Tuning AlBN2 (P3m1) to a wanted mean nearest-neighbour distance by varying the share of Al replaced by In

At what share of Al replaced by In does AlBN2 (P3m1) reach a mean nearest-neighbour distance of 1.683 Å, to within 0.003 Å? Calculations with PBEsol in ABINIT 10.8.3 can settle this. The settings available are 0, 33.3, 66.7 and 100 %. No other values can be run.

At 0 % the result is 1.641 Å. The first run already used the setting at the end of the range, and the value came out too low. That leaves only the settings on one side to try, so the next run was 33.3 %. It gave 1.663 Å. Fitting a straight line to the last two runs suggests 64 %. The closest setting on offer is 66.7 %, and the result is 1.683 Å. That meets the target within the tolerance, and the search ends here.